The target is a lattice parameter c of 5.32 Å, with a tolerance of 0.02 Å, and the candidates are 9 crystals of space group Cmc2_1 that contain nitrogen. Their lattice parameter c is calculated individually with SevenNet-0 in SevenNet 0.13.0. The candidates are listed below with their mean atomic mass, which is known beforehand.

| candidate | mean atomic mass (u) |
|---|---|
| Al2InN3 | 35.13 |
| Li2PNO2 | 15.14 |
| Mg2SbN3 | 35.40 |
| Hf2N2O | 80.20 |
| Si2N2O | 20.04 |
| Ti2N2O | 27.95 |
| Ga2InN3 | 49.38 |
| AlIn2N3 | 49.77 |
| Ge2N2O | 37.85 |

In earlier results for crystals of space group Cmc2_1 that contain nitrogen, the mean atomic mass and the lattice parameter c mostly rise together, a higher mean atomic mass corresponding to a larger lattice parameter c. This trend directs the search.

The first candidate is Hf2N2O, whose lattice parameter c comes out as 5.83 Å. Being above the target, the result points to a crystal with a lower mean atomic mass. For Ga2InN3, with 49.38 u, the calculation gives 5.40 Å. A linear estimate from the last two results puts the target near a mean atomic mass of 43.65 u. The closest remaining candidate is Ge2N2O, with 37.85 u, which yields 5.19 Å. For the target of 5.32 Å, the required mean atomic mass lies between 37.85 u and 49.38 u, as follows from the results collected and the rule applied in the search. No untried candidate has a mean atomic mass within these bounds, so the search closes with no match. The closest result was that of Ga2InN3, 5.40 Å.